### Looking through crystals that contain silicon for a wanted formation energy

Which of 13 crystals that contain silicon has a formation energy of -3.03 eV/atom, within 0.10 eV/atom? The formation energy is calculated with r2SCAN in the unnamed plane-wave code, one candidate at a time.

Previously calculated volume per atom per candidate:

```
candidate          volume per atom (Å³)
Zr4W3MoSi8 (Pm)                  15.822
Ti4Ni3IrSi4 (Pm)                 13.356
Zr4WSi5 (R-3m)                   18.794
Zr2WSi2 (P4/mbm)                 17.027
Ti2V2SiGe (P4mm)                 14.659
MgSiO3 (C2/m)                     9.973
PdRu3Si2Ge2 (Pm)                 14.350
HfSiO4 (P2)                      15.327
ZrHf2SiC4 (P3m1)                 14.621
SiGe (Cm)                        21.349
CdCu2SiSe4 (Ama2)                22.850
Mg4Si2GeSnN8 (P1)                11.643
Ru2SiGe (P2_1)                   13.665
```

Past results for crystals that contain silicon: where the volume per atom is larger, the formation energy is mostly higher too. Choosing candidates on that basis. Began with Ru2SiGe and got -0.45 eV/atom. That is above the target. Moved to a smaller volume per atom with MgSiO3, at 9.973 Å³. Result: -3.03 eV/atom. Match found: this is the crystal that was looked for. Search closed.